The share of P replaced by Sb is to be found at which Al5As2P3 (Imm2) has a density of 2.9 g/cm³, within 0.1 g/cm³. Calculations are done with PET-MAD-S 1.6 in UPET. The available settings are limited to 0, 33.3, 66.7, 83.3 and 100 %.

At 66.7 %, the first result is 3.7 g/cm³. Too high. Since one run does not show which way to go, 100 % is tried next and gives 4.0 g/cm³. The step went the wrong way, so 33.3 %, on the other side, is tried next. It gives 3.4 g/cm³. Progress was made in the right direction, but more is needed. A run at 0 % gives 2.9 g/cm³. This result lies within the tolerance, so no further runs are needed. Total: four runs.

A summary of every run is given below, in the order of execution.

```
share replaced (%)  density (g/cm³)
66.7                            3.7
100                             4.0
33.3                            3.4
0                               2.9
```